The question for Sc2AlGaO6 (P-6m2) is which biaxial strain in the (11-20) plane puts its density at 4.28 g/cm³, allowing 0.01 g/cm³ either way. We find out with SevenNet-0 calculations in SevenNet. The settings available for the runs were -3.6, -2.4, -1.2 and 0 %, and no others.

Our first run is at −1.2 %, and it comes out at 4.33 g/cm³. The value so far is too high. Since stretching a crystal usually lowers its density, the next setting should lie on the side that corrects this, so we try 0 %, which gives 4.28 g/cm³. The result is within the tolerance, so the search is complete after two runs in total.